At which strain along [001] under uniaxial stress does the uniaxial stress of NiPtSiGe (Pmn2_1) reach -0.59 GPa, within 0.10 GPa? We answer this with CHGNet 0.3.0 calculations in the chgnet package. Runs can be carried out only at -1.6, -0.8, +0.8 and +1.6 %, with no intermediate settings.

We start at -1.6 % and obtain -1.01 GPa.

+0.8 % is chosen next because the value is too low and more stretching needs more tensile stress. This run gives 0.41 GPa.

Linear estimation from the two latest runs gives about -0.89 %. The nearest available setting is -0.8 %, which returns -0.63 GPa.

This meets the target: at -0.8 %, the result is -0.63 GPa, after three runs.

The complete sequence of runs is given in the table below.

```
strain (%)  uniaxial stress (GPa)
-1.6                        -1.01
0.8                          0.41
-0.8                        -0.63
```